At what strain along [0001] under uniaxial stress does AlGaIn2O6 (P-6m2) reach a minimum direct gap of 1.770 eV, to within 0.007 eV? Calculations with LDA in GPAW answer this. For the structures, we used geometries relaxed with PBE. The runs are restricted to -1.6, -0.8, 0, +0.8 and +1.6 %. No other settings can be used.

The search begins with a run at 0 %, giving 1.817 eV. The value is too high, but one run alone does not tell us which way to move. A second run at +0.8 % gives 1.785 eV. The result moved towards the target without reaching it, so +1.6 %, further along, is next. It yields 1.752 eV. None of the available settings is within the tolerance. The target, 1.770 eV, falls between the results for +0.8 % and +1.6 %, and these two are neighbours. Of the two, +0.8 % is closer, with 1.785 eV. Drawing a straight line between the two results gives about +1.16 % for the target.